In this example, runs with PBEsol in Quantum ESPRESSO are made at different settings of biaxial strain in the (0001) plane until the elastic constant C11 of Zn2TeS (P3m1) lies within 0.80 GPa of 86.20 GPa. Runs can be carried out at 0, +1, +2 and +3 %, and at no other setting.

Starting at +3 %, the calculation gives 80.50 GPa.

An extreme setting was used first, and the value it produced is below the target. Because no setting lies further out, the search proceeds inward to +1 %, which gives 91.80 GPa.

From a linear estimate based on the last two runs, the target should be reached at roughly +2.0 %. The nearest available setting is +2 %, so the next run is made there. It gives 86.22 GPa.

This meets the target of 86.20 GPa within the tolerance. The search is complete.